From 9 crystals that contain nitrogen, a crystal is to be identified whose density is 8.099 g/cm³, within 0.300 g/cm³. The density is obtained one candidate at a time from MACE-MPA-0 calculations in MACE 0.3.16.

The candidates are listed below together with their known mean atomic mass.

| candidate | structure | mean atomic mass (u) |
|---|---|---|
| ScAlInN3 | Cc | 38 |
| TiWCN | R3m | 64 |
| ZrHfVN3 | P-3m1 | 60 |
| AlGa5P4N2 | Cm | 44 |
| TaNb5N6 | P-62m | 61 |
| AlGa2BP3N | Pm | 36 |
| ZnSiN2 | R3m | 30 |
| Sc2Ga5InN8 | P-42m | 42 |
| TaW2MoN4 | P-3m1 | 88 |

Among crystals that contain nitrogen, a higher mean atomic mass has in earlier results mostly gone with a higher density, and the search is guided accordingly. For AlGa2BP3N, the first candidate, the calculation gives 3.716 g/cm³. The result lies below the target. The next choice is therefore ZrHfVN3, whose mean atomic mass of 60 u is higher. Its result is 9.222 g/cm³. As the value exceeds the target, the next candidate should have a lower mean atomic mass. This is AlGa5P4N2, at 44 u, which gives 4.170 g/cm³. Since the required mean atomic mass should lie between 44 u and 60 u, as the results and the guiding rule indicate, and since no untried candidate has a mean atomic mass in that interval, the search closes without a result. The closest value found was ZrHfVN3's, 9.222 g/cm³.